I want the biaxial strain in the (010) plane that brings the mean nearest-neighbour distance of TiSi (Cmmm) to 2.612 Å, within 0.003 Å, and I find it through PBEsol calculations in GPAW 26.7.0. In this workflow I am limited to the settings -1, -0.5, 0, +0.5 and +1 %.

The run at 0 % comes first and gives 2.624 Å.

So far the result has been too high. Stretching a crystal usually moves its atoms apart, which is why I chose -0.5 % for the next run. The result was 2.611 Å. The value is within the tolerance, which completes the search in two runs.